The task is to find the pressure for which the volume per atom of ZrTiO4 (P2_1/m) equals 10.966 Å³, allowing 0.030 Å³. Runs are done with PBE in VASP. Only 0, 2.5, 5 and 10 GPa can be run, and nothing else is available.

Began at 10 GPa and got 10.486 Å³. The result is too low, and pressure lowers the volume per atom. Moved to 5 GPa accordingly, which gives 10.785 Å³.

A straight line through the last two runs reaches the target at about 2.0 GPa. Nearest available setting is 2.5 GPa, which gives 10.965 Å³. That meets the target of 10.966 Å³ within tolerance. No further runs needed.